This search concerns Al5Ga2As7 (C2) and its strain normal to the plane. The target is −2.8 %, with a tolerance of 0.3 %. The setting to vary is the biaxial strain in the (100) plane, and the runs use PBEsol in GPAW. Runs can be carried out at -3, -1.5, +1.5 and +3 % and at no other settings.

We begin with a run at −3 %. This gives 2.7 %. The last value was too high. It is known that a crystal that is stretched in a plane usually gets thinner across it. We therefore try +1.5 %. With this setting the result is −1.3 %. A linear estimate from the last two runs puts the target near +3.2 %. The closest setting that can be used is +3 %. The run there gives −2.7 %. That meets the target of −2.8 %. No further runs are needed.